# Finding the strain along [100] under uniaxial stress that gives Ga2O3 (C2/m) the wanted band gap

We searched for the strain along [100] under uniaxial stress that brings the band gap of Ga2O3 (C2/m) to 4.30 eV within 0.01 eV, calculating each setting with PBE0@PBE in GPAW 26.7.0. Each structure was first relaxed with PBE, and these calculations started from the result. Calculations are available only at -2, -1, 0, +1 and +2 %, so the answer is limited to these settings.

We started at 0 %, which gives 4.38 eV.

As the result is too high and the direction is not yet known, a second run at +2 % followed, giving 4.30 eV.

That is close enough to the target, 4.30 eV, and the search stops here after two runs.